### Tuning the density of Ba2FeMoSe6 (I4/m) by pressure

Which pressure gives Ba2FeMoSe6 (I4/m) a density of 6.25 g/cm³ within 0.03 g/cm³? Calculations with MACE-MPA-0 in MACE answer this. No settings other than 0, 1.5, 3, 4.5 and 6 GPa can be run.

The first run, at 0 GPa, gives 5.73 g/cm³. The search moves to 3 GPa, because the value is too low and pressure raises the density. The result there is 6.09 g/cm³. A linear estimate from the last two points gives about 4.3 GPa. The closest setting available, 4.5 GPa, gives 6.24 g/cm³. The tolerance is met, and the search concludes.